# Films with (110) faces that contain nitrogen screened by density of states near the Fermi level

Task: among 11 films with (110) faces that contain nitrogen, find one with a density of states near the Fermi level of 0.83 states/eV per atom, within 0.03 states/eV per atom. The density of states near the Fermi level is calculated one candidate at a time with PBEsol in Quantum ESPRESSO. The mean nearest-neighbour distance of every candidate is known from earlier calculations and listed below.

```
candidate	crystal structure	film	mean nearest-neighbour distance (Å)
InB2N3(110)	–	8 Å, In at the surface	1.66
V2N(110)	I4_1/amd	5.6 Å	1.89
Ti2VN3(110)	I4/mmm	8.3 Å	2.01
HfTiN2(110)	P4/mmm	4.4 Å	2.10
InN(110)	rock salt	11.5 Å	2.27
TiN(110)	rock salt	10.4 Å	2.04
ZrHfN2(110)	P4/mmm	9.0 Å	2.20
Ti3Nb2N5(110)	I4/mmm	6.4 Å	2.06
ZrHf2Ti2N5(110)	I4/mmm	8.8 Å	2.10
WMoN(110)	Imma	5.9 Å	2.00
Ti2NbN3(110)	I4/mmm	8.6 Å	2.06
```

Earlier results for films with (110) faces that contain nitrogen show that a larger mean nearest-neighbour distance mostly goes with a lower density of states near the Fermi level. This guides the choice.

A first run on V2N(110) returns a density of states near the Fermi level of 1.05 states/eV per atom. The last result is above the target, so the search moves to a larger mean nearest-neighbour distance. WMoN(110), with 2.00 Å, gives 0.90 states/eV per atom. The last two points suggest, on a straight line, a mean nearest-neighbour distance of about 2.05 Å. With 2.04 Å, TiN(110) is the closest remaining choice, giving 0.45 states/eV per atom. Joining the last two results by a straight line points to a mean nearest-neighbour distance of roughly 2.01 Å. Ti2VN3(110) lies nearest with 2.01 Å and yields 0.59 states/eV per atom. In total, four runs were made. Following the rule that guided the search, the results point to a mean nearest-neighbour distance between 2.00 Å and 2.01 Å. No untried candidate has a mean nearest-neighbour distance there. The closest one was WMoN(110), at 0.90 states/eV per atom. This ends the search without a match.